This search concerns TaWSiC (R3m): which biaxial strain in the (0001) plane gives an in-plane stress of 1.94 GPa, within 0.40 GPa? Each run is a PBE calculation in GPAW. Only the settings -2, -1, +1 and +2 % are available, so the search is limited to these values.

We start at +2 % and get 4.00 GPa.

Because more stretching needs more tensile stress and the current value is too high, the next setting to try is +1 %. This yields 2.22 GPa.

That result is close enough to the target of 1.94 GPa, and we stop after two runs.